**Search over biaxial strain in the (001) plane for the density of HfO2 (rutile)**

At which biaxial strain in the (001) plane does the density of HfO2 (rutile) reach 9.163 g/cm³, within 0.040 g/cm³? Calculations with PET-OMat-S in UPET 0.3.1 answer this. Values are available at -3, -1.5, 0, +1.5 and +3 %. Other settings have no entries.

We start at −1.5 %. This gives 9.367 g/cm³. The last value was too high. It is known that stretching a crystal usually lowers its density. The next run therefore uses +1.5 %, and the result is 8.985 g/cm³. The last two runs give a linear estimate of about +0.1 %. The next run is at 0 %, the nearest available setting. It gives 9.176 g/cm³. This matches the target of 9.163 g/cm³ within the tolerance. The search stops after three runs.